Crystals of space group P3m1: a search by minimum direct gap

Using r2SCAN+D3(BJ) in GPAW 26.7.0, I calculate the minimum direct gap of 14 crystals of space group P3m1 one by one until one comes to 1.953 eV, within 0.100 eV. The crystal structures come from an earlier relaxation with PBE+D3(BJ).

The following table gives the known mean atomic mass of every candidate.

```
candidate    mean atomic mass (u)
In4SeS3                        79
Cd2AsI                        107
Ga6In2Se5S3                    71
Ga4In4Se5S3                    77
Ga4SeS3                        57
In8Se7S                        94
AlGa4In3Te8                   104
SiPbN2                         66
Ga4TeSe3                       80
Ga8Se7S                        71
GaInTeSe                       98
Sr2I3Br                       106
GaIn3Se4                       91
Al4SeS3                        35
```

For crystals of space group P3m1, a higher mean atomic mass has mostly gone with a smaller minimum direct gap in earlier results, and this guides my choice.

For GaIn3Se4, the first candidate, I get a minimum direct gap of 0.734 eV. Too low. The next candidate should have a lower mean atomic mass, so I pick Ga6In2Se5S3 (71 u), which gives 1.200 eV. The last two results, joined by a straight line, point to a mean atomic mass of about 39 u. I pick Al4SeS3, the nearest remaining candidate with 35 u, which gives 2.729 eV. From a linear estimate through the last two results, I expect the target near a mean atomic mass of 53 u. The closest remaining candidate is Ga4SeS3, at 57 u. It yields 1.886 eV. This is the crystal I was after, which ends the search.